Finding the right strain along [001] under uniaxial stress for a target mean nearest-neighbour distance of Ba2ZrNbO6 (P4/mmm)

The question here: at what strain along [001] under uniaxial stress does the mean nearest-neighbour distance of Ba2ZrNbO6 (P4/mmm) reach 2.225 Å, within 0.002 Å? We answer it with revPBE calculations in SIESTA. In this set of calculations, runs are possible at -4.5, -3, -1.5 and 0 % and nowhere in between.

Starting at 0 %, we obtain 2.259 Å. We are too high at the moment. Recall that stretching a crystal usually moves its atoms apart. Following that, we try -3 % next, which gives 2.239 Å. The last two runs, joined by a straight line, point to roughly -5.1 %. We take -4.5 %, the nearest option, which gives 2.226 Å. That is within the tolerance, so the search ends here after three runs.